We have been determining, by calculation with vdW-DF3-opt2 in Quantum ESPRESSO, which strain along [111] under uniaxial stress gives SrGe2PbO6 (Fm-3m) a density of 7.93 g/cm³ to within 0.01 g/cm³. The calculations could only be carried out at -1.5, -0.75, 0, +0.75 and +1.5 %, so the answer has to be read from these settings.

Our starting point was 0 %, where the calculation gave 7.85 g/cm³.

Since stretching a crystal usually lowers its density, and the value found so far was too low, the search shifted to −0.75 %, where the result was 7.88 g/cm³.

Drawing a straight line through the two most recent results puts the target near −2.00 %. We therefore chose −1.5 %, which is as close as the settings allow, and found 7.92 g/cm³.

The target of 7.93 g/cm³ is therefore met at −1.5 %, where the value is 7.92 g/cm³, and three runs were needed to get there.